### Which value of the share of As replaced by Sb brings Cs2MgAsI (Ima2) to the wanted lattice parameter b

To see where the lattice parameter b of Cs2MgAsI (Ima2) comes to 15.5786 Å within 0.0300 Å, I varied the share of As replaced by Sb and calculated each case with PET-OMAD-S in UPET. Runs are possible only at 0, 25, 50, 75 and 100 %.

I began with 25 %, which gave 15.1713 Å. The value was below the target. Since a single run doesn't show the direction, I made a second one at 0 %, which gave 15.0122 Å. The last two runs, joined by a straight line, point to about 89 %. I went with 100 %, the closest I could do, which gave 15.5651 Å. That falls within the tolerance, so I did not need further runs. It took three runs in all.